Exercise: finding a target mean nearest-neighbour distance among crystals of two elements

The task is to find, among 15 crystals of two elements, one with a mean nearest-neighbour distance of 2.570 Å within 0.030 Å. Candidates are calculated one after another using PET-OMat-S in UPET. The mean atomic mass needs no calculation, as it is known for all candidates. It is shown in the table below.

| candidate | structure | mean atomic mass (u) |
|---|---|---|
| Si5Pb | P3m1 | 57.94 |
| PdSb2 | Pa-3 | 116.65 |
| CoCu | Cm | 61.24 |
| CaH2 | rutile | 14.03 |
| TaN | wurtzite | 97.48 |
| MnP | Pnma | 42.96 |
| Co5Pd3 | P-6m2 | 76.74 |
| LiTa3 | Pm-3n | 137.45 |
| LaAu2 | P6/mmm | 177.62 |
| Ta2Ni | antifluorite | 140.20 |
| La4As3 | I-43d | 111.49 |
| WAs | I4_1md | 129.38 |
| NbMn2 | P6_3/mmc | 67.59 |
| Cu3Pb | R-3m | 99.46 |
| Be12Fe | I4/mmm | 12.61 |

To guide the choice, we rely on earlier results for crystals of two elements: where the mean atomic mass is higher, the mean nearest-neighbour distance is mostly larger as well.

Our first candidate, LiTa3, gives 2.657 Å. Too high. A lower mean atomic mass should help, so WAs is next, with a mean atomic mass of 129.38 u. It gives 2.571 Å. This time the target is met: WAs gives 2.571 Å. In total, two runs were needed.